We determine, with PBEsol in GPAW 26.7.0, the share of Na replaced by K at which Na3Sb (P6_3/mmc) attains a volume per atom of 37.801 Å³ to within 0.600 Å³. Calculations are available only at 0, 16.7, 66.7, 83.3 and 100 %.

At 0 %, the result is 28.786 Å³. The opening run at an extreme setting came out too low, which leaves settings on one side only. At 16.7 %, the value is 30.828 Å³. The linear estimate is about 74 %. Its nearest available setting, 66.7 %, returns 37.738 Å³. This meets the target of 37.801 Å³ within tolerance, ending the search after three runs.